At which biaxial strain in the (010) plane does the strain normal to the plane of Fe3Se4 (C2/m) reach 1.3 %, within 0.2 %? Calculations with PBEsol in GPAW answer this. Only the settings -1.6, -0.8, +0.8 and +1.6 % are available for a run, and the search stays within them.

Starting at +1.6 %, we find −1.7 %. So far the value is too low. We know that a crystal that is stretched in a plane usually gets thinner across it. This points to +0.8 % as the next setting, and it yields −0.8 %. From a straight line through the last two points, the target lies at about −1.07 %. The nearest setting, −0.8 %, gives 0.7 %. Drawing a straight line through the last two results, we expect the target at about −1.44 %. The closest setting we can use is −1.6 %, which yields 1.3 %. This lies within the tolerance, so the search stops after four runs.